CdS (zinc blende): minimum direct gap against pressure

The pressure giving CdS (zinc blende) a minimum direct gap of 0.91 eV (within 0.01 eV) is sought. Each run uses LDA+SOC in Elk. Relaxation was done separately, with PBEsol. Runs are available only at 0, 1, 2 and 4 GPa.

At 1 GPa: 0.88 eV. To see which way to go from a value that is too low, run at 0 GPa. It gives 0.84 eV. A line through the last two results gives about 1.8 GPa. Nearest setting is 2 GPa, result 0.91 eV. This is within the tolerance around the target of 0.91 eV, so the search ends here after three runs.

All runs described above, in the order they were made:

```
pressure (GPa)  minimum direct gap (eV)
1                                  0.88
0                                  0.84
2                                  0.91
```